## On the share of Si replaced by Ge at which Si3Sn (P3m1) attains a set density

Sought: the share of Si replaced by Ge at which the density of Si3Sn (P3m1) reaches 3.5 g/cm³, within 0.1 g/cm³. This is answered by calculations with PET-OMat-S in UPET. Only the settings 0, 33.3, 66.7 and 100 % can be used for runs.

A first run at 33.3 % gives 4.1 g/cm³. Too high. Since one run does not show which way to go, 66.7 % is tried next and gives 4.7 g/cm³. Wrong direction. The next run is made at 0 %, on the opposite side, and gives 3.5 g/cm³. With this, the target of 3.5 g/cm³ is matched within the tolerance. The search ends here.